**Finding a crystal with a target formation energy among crystals that contain manganese**

I ask which of 11 crystals that contain manganese has a formation energy of -1.7285 eV/atom, within 0.0700 eV/atom, and calculate the formation energy one candidate at a time with PBEsol in VASP. The table gives the mean nearest-neighbour distance of every candidate, as obtained in earlier calculations.

```
candidate	mean nearest-neighbour distance (Å)
Mn6ZnAgN2 (P4/mmm)	2.04
KLiMn2O4 (Pmm2)	1.98
Mn3Co3Pd (R3)	2.38
MnFe5Co2Ni2 (P4/mmm)	2.42
MnFe2CoNi4 (Pmmm)	2.44
Mn2CuAgP2 (Pmm2)	2.31
MnCrAs2 (Pmc2_1)	2.36
MnGaNiRh (Pmmm)	2.54
TiMnNiO4 (Imma)	1.91
EuScMn4P4 (P2/m)	2.33
Zr2VMn4W (R-3m)	2.59
```

In earlier results for crystals that contain manganese, candidates with a larger mean nearest-neighbour distance mostly showed a higher formation energy. I choose the next candidate accordingly.

For the first candidate, MnCrAs2, the calculation gives -0.2646 eV/atom. Since the value is too high, the next candidate should have a smaller mean nearest-neighbour distance. I take TiMnNiO4 (1.91 Å), which yields -1.9100 eV/atom. A linear estimate from the last two points gives a mean nearest-neighbour distance of about 1.96 Å. I therefore calculate KLiMn2O4, with 1.98 Å the closest remaining, and get -1.7051 eV/atom. This crystal is the one sought, as its value is close enough to -1.7285 eV/atom to meet the tolerance.